# Finding the strain along [100] under uniaxial stress at which BeO (P4_2/mnm) reaches a target minimum direct gap

We look for the strain along [100] under uniaxial stress at which BeO (P4_2/mnm) has a minimum direct gap of 6.98 eV. A difference of 0.01 eV is allowed. The runs use PBEsol in the unnamed plane-wave code. Only a fixed set of settings can be used. These are 0, +1.5, +3 and +4.5 %.

The first setting is +4.5 %. It gives 6.89 eV. The first setting lies at the end of the range. Its value is too low. So the search continues on the one side that is left, with +3 %. This gives 6.98 eV. That is close enough. +3 % gives 6.98 eV, which matches the target of 6.98 eV.